At which share of Sn replaced by Ge does the Debye temperature of Sn3N4 (P6_3/m) reach 304.93 K, within 9.00 K? This is answered by calculations with PBEsol in the unnamed plane-wave code. Only the settings 0, 33.3, 66.7 and 83.3 % can be computed.

At 83.3 %, the starting point, the result is 489.81 K. An extreme setting was used first, and the value it produced is above the target. Because no setting lies further out, the search proceeds inward to 66.7 %, which gives 438.67 K. From a linear estimate based on the last two runs, the target should be reached at roughly 23 %. The nearest available setting is 33.3 %, so the next run is made there. It gives 362.70 K. A linear estimate gives about 8 %. The next run uses the nearest available setting, 0 %, and yields 303.81 K. The target is reached within the tolerance after four runs, and the search ends here.